We seek a crystal with a lattice parameter a of 5.98 Å, within 0.06 Å, among 9 crystals with the rutile structure. Each candidate is calculated in turn with PBEsol, using the unnamed code.

The table below lists the candidates together with their mean atomic mass, which is already known.

```
candidate  mean atomic mass (u)
HfS2                         81
WSe2                        114
SnO2                         50
CuF2                         34
MgH2                          9
SnS2                         61
HfO2                         70
SiO2                         20
PbO2                         80
```

The choice among candidates rests on a trend seen earlier for crystals with the rutile structure. There, a larger lattice parameter a mostly accompanies a higher mean atomic mass.

First, MgH2 is examined. Its lattice parameter a is 4.48 Å.

The value falls short of the target, so the search moves to a higher mean atomic mass. The next candidate, PbO2, has 80 u. It yields 5.00 Å.

The target lies above this value. The next crystal should have a higher mean atomic mass, and WSe2, at 114 u, is chosen. Its result is 6.15 Å.

Since the result is too high, a candidate with a lower mean atomic mass is chosen. HfS2 has a mean atomic mass of 81 u and gives 6.02 Å.

It meets the target of 5.98 Å within the tolerance. The search ends after four runs.